We determine the biaxial strain in the (001) plane at which the band gap of ZrHfO4 (P-4m2) reaches 4.524 eV within 0.020 eV, using r2SCAN calculations in GPAW. We considered exclusively the values -1.6, -0.8, 0, +0.8 and +1.6 %.

Starting from 0 %, the result is 4.862 eV.

The value exceeds the target. Since a single run gives no direction, we try +0.8 % next, obtaining 4.693 eV.

A straight line through the last two runs reaches the target near +1.60 %. The nearest available setting, +1.6 %, gives 4.527 eV.

Since this matches the target of 4.524 eV within the tolerance, no further runs are needed.